### Adjusting the lattice parameter a of ZrZnH6 (R-3m) by pressure

We want to find the pressure at which the lattice parameter a of ZrZnH6 (R-3m) comes to 3.202 Å, to within 0.007 Å, and use PBEsol calculations in VASP 6.6.1 for this purpose. We cannot choose the setting freely, because runs are possible only at 0, 5, 10 and 20 GPa.

At 0 GPa, the starting point, the result is 3.345 Å. Our current result is too high. We know from physics that pressure usually shortens the lattice parameters. This points to 5 GPa as the next setting, and the calculation gives 3.301 Å. From a straight line through the two latest points, the target should lie near 16.3 GPa. The closest setting available, 20 GPa, yields 3.205 Å. The result therefore meets the target of 3.202 Å within the tolerance, and we end the search.